### Matching a specified minimum direct gap among crystals of space group C2/m

Using the unnamed code and r2SCAN+D3(BJ)-ATM, the minimum direct gap is calculated for candidates from a set of 10 crystals of space group C2/m, one at a time, until a value within 0.06 eV of 1.84 eV is found.

The formation energy of each candidate, known from earlier calculations, is listed below.

```
candidate   formation energy (eV/atom)
GaInCu2O4                      -1.4005
CuBiCl4                        -0.9055
Li2GaInO4                      -2.0685
Na2LiRh3O6                     -1.3906
YGa6InN8                       -0.3180
GaInAu2O4                      -1.2412
SrCaZn4P4                      -0.8454
CuSbCl4                        -0.7835
Y2ScInN4                       -1.5374
GaInAg2O4                      -1.3195
```

For crystals of space group C2/m, earlier results indicate that formation energy and minimum direct gap mostly move in opposite directions: a higher formation energy goes with a smaller minimum direct gap. This relation is used to select candidates.

Starting with CuSbCl4, the calculation yields a minimum direct gap of 0.78 eV. To raise the result, GaInAg2O4 is chosen, whose formation energy is lower (-1.3195 eV/atom). Its value is 1.30 eV. A straight line through the last two results puts the target at a formation energy of about -1.8761 eV/atom. Of the remaining candidates, Li2GaInO4 (-2.0685 eV/atom) comes nearest. It gives 3.83 eV. Assuming a linear relation between the last two points gives -1.4794 eV/atom. The remaining candidate closest to this in formation energy is Y2ScInN4 (-1.5374 eV/atom). Its value is 1.79 eV. This crystal is the one sought, and the search ends.